**Search over biaxial strain in its plane for a target film height in WMoO6 (single layer)**

Goal: a film height of 6.426 Å (within 0.010 Å) for WMoO6 (single layer), reached by changing the biaxial strain in its plane. Calculations were done with PET-OMat-S in UPET. Runs were only possible at -1.5, -0.75, 0, +0.75 and +1.5 %.

The search began at 0 %. The result was 6.379 Å.
The value was below the target. Since the direction was not yet known, we tried +1.5 % next and got 6.292 Å.
The last two runs, joined by a straight line, pointed to about -0.81 %. The next run was at -0.75 %, the nearest available setting, and gave 6.431 Å.
It lay within the tolerance, and the search stopped there.

All runs described above are listed below in the order in which they were made.

\begin{tabular}{lr}
\hline
strain (\%) & height (Å) \\
\hline
0 & 6.379 \\
1.5 & 6.292 \\
-0.75 & 6.431 \\
\hline
\end{tabular}